This section looks for the pressure at which the band gap of Sc2SiGeO7 (Cm) is 4.485 eV, within 0.030 eV. All runs use PBE in ABINIT. The accessible settings are limited to 0, 4, 8 and 12 GPa, and no intermediate values can be run.

A first run at 0 GPa yields 4.410 eV. Because the opening run used the extreme setting and fell short of the target, the remaining options all lie on one side of it. Next in line is 4 GPa, with a result of 4.557 eV. Results for the neighbouring settings 0 GPa and 4 GPa lie on either side of the target of 4.485 eV, and both miss the tolerance. Closest is 4 GPa, which gives 4.557 eV. A linear estimate between the two puts the target at about 2.0 GPa.